Question: which shear strain between [100] and [001] gives AlBN2 (P-4m2) a mean nearest-neighbour distance of 1.688 Å, within 0.001 Å? It is answered by runs with PBEsol in VASP. Only the following settings are available: 0, +1.2, +2.4 and +3.6 %.

The first run, at 0 %, gives 1.693 Å. Result of the first run: too high, at an extreme setting. That leaves the settings on one side only. Next: +1.2 %, which gives 1.688 Å. That result is close enough to the target of 1.688 Å, and the search stops after two runs.